Te (P3_221): search over biaxial strain in the (0001) plane for a target density

Aim of this series: the biaxial strain in the (0001) plane giving Te (P3_221) a density of 6.80 g/cm³ within 0.01 g/cm³, found from runs with LDA in GPAW. Settings available for the runs: -0.5, 0, +0.5 and +1 %. Nothing in between could be run.

Started at 0 %. Result: 6.84 g/cm³. The value so far was too high. Since stretching a crystal usually lowers its density, the next run used +1 %, on the side this pointed to, and gave 6.76 g/cm³. The last two results, joined by a straight line, put the target near +0.50 %. The next run was at +0.5 %, the closest available, and gave 6.80 g/cm³. This result was close enough to the target of 6.80 g/cm³, within the tolerance, and the search was finished.